The density of ZrSnPb2O6 (Amm2) is to reach 8.50 g/cm³, within 0.02 g/cm³, by choice of the biaxial strain in the (100) plane. Runs use r2SCAN in VASP. Calculations can be run at -3, -2, -1 and 0 % only.

First run at 0 %: 8.38 g/cm³.

The value so far is too low. Since stretching a crystal usually lowers its density, the next run uses −2 %, which gives 8.62 g/cm³.

Taking the last two runs as a straight line, the target falls at about −1.0 %. The closest setting available, −1 %, yields 8.50 g/cm³.

That is close enough to the target, so the search stops here.